## Control of the maximum zone-centre vibration frequency of RbI (rock salt) through the share of I replaced by F

I searched for the share of I replaced by F at which the calculated maximum zone-centre vibration frequency of RbI (rock salt) equals 135.68 cm⁻¹ within 20.00 cm⁻¹. All runs used PET-OMAD-S in UPET 0.3.1. Only a fixed set of settings could be run, namely 0, 25, 75 and 100 %.

I began at 75 %, which gave 178.77 cm⁻¹. The value was too high. Since one run alone does not indicate the direction, a second run followed at 0 %, giving 73.49 cm⁻¹.

The last two runs, joined by a straight line, point to about 44 %. I therefore calculated at 25 % and obtained 97.76 cm⁻¹. This search found no suitable setting. For the neighbouring settings 25 % and 75 %, the results lie on either side of 135.68 cm⁻¹, each outside the tolerance. I take 25 %, at 97.76 cm⁻¹, as the closest, and linear interpolation suggests about 48 %.